# A search among crystals that contain niobium for a given maximum zone-centre phonon frequency without LO shift

The goal was to identify which of 13 crystals that contain niobium has a maximum zone-centre phonon frequency without LO shift of 820.39 cm⁻¹ to within 20.00 cm⁻¹. For this purpose, the maximum zone-centre phonon frequency without LO shift was calculated with PET-MAD-S 1.6 in UPET, one candidate after another. For each candidate, the mean nearest-neighbour distance obtained in earlier calculations is given in the table below.

| candidate | structure | mean nearest-neighbour distance (Å) |
|---|---|---|
| NbRuMoC | P-6m2 | 2.289 |
| Ti2NbCN2 | I4/mmm | 2.136 |
| NbMo4 | Fmmm | 2.719 |
| Ti2NbVN4 | Cmmm | 2.100 |
| HfNbN2 | P6_3/mmc | 2.228 |
| TaNb2 | cubic Laves | 2.847 |
| Ta2Nb4AsP5 | Cm | 2.542 |
| NbW3CN3 | P3m1 | 2.173 |
| RbNbO3 | P4mm | 2.084 |
| Nb7V | I4/mmm | 2.830 |
| TaNbP2 | P3m1 | 2.427 |
| HfNbSiGe | Pmmm | 2.662 |
| ZrHf2Nb2N5 | I4mm | 2.227 |

For crystals that contain niobium, a larger mean nearest-neighbour distance has mostly been found alongside a lower maximum zone-centre phonon frequency without LO shift in earlier results, which informed the order in which candidates were examined.

The initial calculation, for NbW3CN3, gives 651.33 cm⁻¹. As the value lies below the target, the search continued with Ti2NbVN4, which has a smaller mean nearest-neighbour distance of 2.100 Å and gives 595.53 cm⁻¹. The result for Ti2NbVN4 did not follow the expected trend and moved away from the target, a reminder that the mean nearest-neighbour distance is not all that matters. The search went on from there. As the value lies below the target, the search continued with RbNbO3, which has a smaller mean nearest-neighbour distance of 2.084 Å and gives 831.10 cm⁻¹. Its value matches the target of 820.39 cm⁻¹ within the tolerance, so this is the crystal that was sought.